## Mean nearest-neighbour distance of Si7C (Amm2) as a function of biaxial strain in the (100) plane

Which biaxial strain in the (100) plane brings the mean nearest-neighbour distance of Si7C (Amm2) to 2.177 Å? We accept results within 0.002 Å. Each run is done with MACE 0.3.16 at the MACE-MPA-0 level. Only the settings -1.2, 0, +1.2 and +2.4 % are available for runs.

Run 1 is at 0 % and gives 2.154 Å.

So far the result is too low. From physics, stretching a crystal usually moves its atoms apart. The next setting is chosen on the side this points to. +2.4 % gives 2.176 Å.

That is close enough to 2.177 Å. We stop after two runs.